Task: find which of 13 crystals that contain magnesium has a shear modulus of 75 GPa, within 2 GPa. The shear modulus is calculated for one candidate at a time with SevenNet-0+D3(BJ) in SevenNet 0.13.0.

Starting point: volume per atom per candidate, from earlier calculations.

```
candidate     structure  volume per atom (Å³)
Mg2HfGeO6            R3                10.659
MgZnCd2O4          P3m1                14.237
MgZnSe2          Pmn2_1                24.299
MgZnCd4O6            C2                15.003
MgCdHg2Te4           Pc                34.564
MgZrTiO5         Cmc2_1                12.578
Mg2Zn3Cd2Se7        R3m                25.261
K2BaMgP2O8        P-3m1                13.263
MgZnF4          P-42_1m                11.527
MgZrTa2O8            Cm                12.693
MgGeO3              R32                 9.755
MgCdGe2O6            R3                10.661
Mg2ZnCdS4          P3m1                22.265
```

For crystals that contain magnesium, earlier results link a larger volume per atom to a mostly lower shear modulus. The next candidate is chosen on that basis.

1. Run 1: MgZnCd2O4, 25 GPa.
2. Since the result is below target, MgGeO3 is chosen for its smaller volume per atom of 9.755 Å³. It gives 91 GPa.
3. A straight line through the last two results puts the target at a volume per atom of about 10.842 Å³. Of the remaining candidates, MgCdGe2O6 (10.661 Å³) is nearest. It gives 67 GPa.
4. This is too low, so a crystal with a smaller volume per atom is next: Mg2HfGeO6, with 10.659 Å³. It gives 76 GPa.

The value agrees with 75 GPa within tolerance, which identifies this crystal as the one being searched for.